We looked for a crystal among 13 crystals that contain cadmium whose Debye temperature is 295.76 K, with a tolerance of 8.00 K. Each candidate was calculated in turn with LDA in SIESTA. From earlier calculations we already know the volume per atom for every candidate. These values are shown here:

| candidate | structure | volume per atom (Å³) |
|---|---|---|
| HgCdTe2 | P4/mmm | 26.67 |
| Mg2ZnCdO4 | R-3m | 10.01 |
| Cd5Se4S | R3m | 26.76 |
| Mg3CdTe3Se | Pmm2 | 31.26 |
| MgCdGe2As4 | I-4 | 24.60 |
| CdSnO3 | R32 | 12.64 |
| CdHgS2 | P4/mmm | 19.63 |
| ZnCdRh4O8 | F-43m | 11.22 |
| HgCdSe2 | P4/mmm | 22.32 |
| Cd3SeS2 | P-3m1 | 19.99 |
| Cd2SeS | P-4m2 | 25.72 |
| CdTe | wurtzite | 33.47 |
| Mg3CdTe4 | P-43m | 32.96 |

Our choice was guided by earlier results for crystals that contain cadmium, where those with a larger volume per atom mostly have a lower Debye temperature.

The first candidate is Cd5Se4S, and its Debye temperature comes out as 189.09 K. This is too low, so next we tried a crystal with a smaller volume per atom: Cd3SeS2, whose volume per atom is 19.99 Å³. It gives 295.19 K. So this is the crystal we were looking for.